We seek the pressure at which ZrIn2PbO6 (R32) has a volume per atom of 13.558 Å³, to within 0.030 Å³. The volume per atom is calculated with PET-OMat-S using UPET. Consider only 0, 1.5, 3 and 4.5 GPa, since runs at any other setting are not possible here.

The first run, at 3 GPa, gives 13.703 Å³. With the value too high, the next setting is chosen on the side indicated by the fact that pressure lowers the volume per atom. This is 4.5 GPa, and the result is 13.548 Å³. The tolerance is satisfied, and the search is complete. Interpolated between the runs, the setting for exactly 13.558 Å³ is about 4.40 GPa.